**Which of the films that contain antimony has the wanted ionisation energy**

Aim: among 12 films that contain antimony, find one with an ionisation energy of 3.5 eV, within 0.1 eV. Candidates are calculated one by one with PBEsol in Quantum ESPRESSO.

From earlier calculations, the candidates have the following values of mean nearest-neighbour distance.

| candidate | crystal structure | film | mean nearest-neighbour distance (Å) |
|---|---|---|---|
| Ca2SbCl(11-20) | P3m1 | 4.6 Å | 2.783 |
| Ga2In3SbAs4(100) | Imm2 | 4.2 Å | 2.511 |
| AlSb(110) | zinc blende | 10.9 Å | 2.651 |
| IrSbTe(100) | Pca2_1 | 12.8 Å | 2.596 |
| Ba2LaSbO6(010) | C2/m | 12.1 Å | 2.164 |
| AlIn2Sb3(100) | I-4m2 | 4.5 Å | 2.709 |
| In5Sb2As3(11-20) | R3m | 8.9 Å | 2.663 |
| Al2SbP(110) | – | 9 Å, P at the surface | 2.447 |
| KHgSb(11-20) | P6_3/mmc | 4.8 Å | 2.898 |
| SrAl2InSb(11-20) | P3m1 | 4.5 Å | 2.821 |
| ZnSb2O6(100) | P4_2/mnm | 4.7 Å | 1.934 |
| In3SbP2(11-20) | P3m1 | 6.5 Å | 2.581 |

For films that contain antimony, earlier results link a larger mean nearest-neighbour distance with a lower ionisation energy in most cases. That trend steers the choice of candidate.

1. The search starts with Ca2SbCl(11-20), whose ionisation energy comes out at 4.2 eV.
2. Since the value is too high, KHgSb(11-20) is chosen for its larger mean nearest-neighbour distance of 2.898 Å. Its result is 3.5 eV.

That result meets the target of 3.5 eV, and the search stops after two runs.